# A search over crystals that contain phosphorus for a given transverse speed of sound

We search 12 crystals that contain phosphorus for one whose transverse speed of sound equals 3.40 km/s within 0.05 km/s. Each candidate requires a calculation with PBEsol, carried out in the unnamed code. The candidates and their known mean atomic mass are as follows.

```
candidate	structure	mean atomic mass (u)
Al5InP6	Pmm2	36
Al2AsP	Pmn2_1	40
MgCdSn2P4	I-4	62
Al5As2P3	I-4m2	38
AlGaAsP	Pm	51
Ga5AsP3N	Imm2	53
Ca3BPO3	P6_3/mmc	26
Al3Ga5As4P4	Cm	53
Ca3Ag3As2P	P-6	69
Ga2InP3	I-4m2	58
Al2AsP	R3m	40
AlGa3Sb3P	Pmm2	79
```

Earlier results for crystals that contain phosphorus show that those with a higher mean atomic mass mostly have a lower transverse speed of sound. This guides the choice of the next candidate.

The first candidate is Al2AsP (R3m), and its transverse speed of sound comes out as 3.72 km/s. The result exceeds the target. The next candidate therefore has a higher mean atomic mass: AlGaAsP (51 u), which gives 3.39 km/s. With this value the target of 3.40 km/s is met within the tolerance, and this crystal is taken as the one sought.